**Band gap of AgCl (rock salt) as a function of thickness of a film with (001) faces**

The aim is to find the thickness of a film with (001) faces at which the band gap of AgCl (rock salt) reaches 1.14 eV, within 0.02 eV. This is determined by calculations with LDA in FLEUR. All calculations were performed on structures that had been relaxed beforehand with PBEsol. The set of admissible settings is restricted to 5.4, 10.9, 16.3 and 21.8 Å.

A first calculation is carried out at 16.3 Å. It gives 0.72 eV. The value falls short of the target, but one run alone does not indicate the direction of change. A second calculation at 21.8 Å gives 0.68 eV. The change moved away from the target. The search therefore turns to the opposite side, at 10.9 Å, which gives 0.82 eV. Moving in the same direction as before, the next run is made at 5.4 Å. It gives 1.14 eV. This result is within the tolerance, and the search ends after four runs.